In this example we search 12 crystals of space group F-43m for one with a density of states near the Fermi level of 0.539 states/eV per atom, within 0.006 states/eV per atom. Each candidate's density of states near the Fermi level is calculated in turn with PW91 in SIESTA. The table below lists the volume per atom of each candidate, taken from earlier calculations.

```
candidate	volume per atom (Å³)
Li2InNi	15.01
AlNiCuAg	13.77
AlNiCuPt	13.24
LuZnAlPd	17.38
Li2InPd	16.66
InNiCuPd	14.82
LiMgAuSn	18.93
ScZnAlPd	16.26
NiCuPdSn	14.89
GaNiCuPd	13.13
AlNiCuAu	13.85
MgCdAuSn	21.82
```

Earlier results for crystals of space group F-43m show that those with a larger volume per atom mostly have a lower density of states near the Fermi level. We use this to guide our choice.

The search starts with Li2InNi, for which we obtain 0.483 states/eV per atom. Too low. Following the rule of thumb, we move to a smaller volume per atom and try AlNiCuPt (13.24 Å³), which gives 0.506 states/eV per atom. That is too low, so we pick a crystal with a smaller volume per atom: GaNiCuPd, whose volume per atom is 13.13 Å³. It gives 0.542 states/eV per atom. This is close enough, so this crystal is our answer after three runs.